At which share of P replaced by As does Al3GaB2P6 (Cm) reach a formation energy of −0.1631 eV/atom, within 0.0040 eV/atom? We answer this with PBE calculations in VASP 6.6.1. Runs can only be done at 0, 16.7, 66.7, 83.3 and 100 %.

We start at 66.7 % and obtain −0.2066 eV/atom. Too low so far. To find the right direction, a second run at 100 % is made, giving −0.1516 eV/atom. The target lies between the results at 66.7 % and 100 %, so the next run is at 83.3 %. It gives −0.1607 eV/atom. The target of −0.1631 eV/atom is thus met within the tolerance after three runs.